### A crystal with a chosen longitudinal speed of sound among crystals of space group Cmmm

The task is to find, among 10 crystals of space group Cmmm, a crystal whose longitudinal speed of sound is 6.2 km/s within 0.1 km/s. Calculations with SevenNet-0 in SevenNet 0.13.0 treat one candidate after another.

For each candidate, the mean nearest-neighbour distance is already known from previous calculations:

```
candidate   mean nearest-neighbour distance (Å)
BaSrAl8                                   2.838
Na2YS2F                                   2.498
Fe2Ni9Pt                                  2.463
Fe7CoPt8                                  2.648
ZrHfCo4Si4                                2.369
Mo5B6                                     2.050
Nb4CN3                                    2.195
Na2YTe2F                                  2.758
ThMoB4                                    2.062
Na2YSe2F                                  2.589
```

For crystals of space group Cmmm, previous calculations show a trend: as the mean nearest-neighbour distance rises, the longitudinal speed of sound mostly falls. A larger mean nearest-neighbour distance therefore suggests a lower longitudinal speed of sound.

First comes BaSrAl8, whose longitudinal speed of sound is 4.6 km/s.

Since the value falls short of the target, ZrHfCo4Si4 follows, with a smaller mean nearest-neighbour distance of 2.369 Å. It yields 5.7 km/s.

A straight line through the last two results puts the target at a mean nearest-neighbour distance of about 2.156 Å. Of the remaining candidates, Nb4CN3 comes nearest, with 2.195 Å, and it gives 7.0 km/s.

No crystal meeting the condition was found in three runs. Taken together with the guiding rule, the results narrow the wanted mean nearest-neighbour distance to the interval between 2.195 Å and 2.369 Å. The untried candidates all lie outside it, so the search ends. The closest value obtained was 5.7 km/s, for ZrHfCo4Si4.